We seek the pressure at which the lattice parameter a of MgZn2O3 (P-3m1) reaches 2.9769 Å within 0.0030 Å, using calculations with PET-MAD-S 1.6 in UPET. Calculations are available only at 0, 3, 6, 9 and 12 GPa.

We start at 9 GPa, which gives 2.9615 Å.

The result is too low. It is known that pressure usually shortens the lattice parameters, which points to 3 GPa. The run at 3 GPa gives 2.9911 Å.

A straight line through the last two runs reaches the target at about 5.9 GPa. The nearest available setting, 6 GPa, gives 2.9758 Å.

The target of 2.9769 Å is thus met within tolerance, after three runs.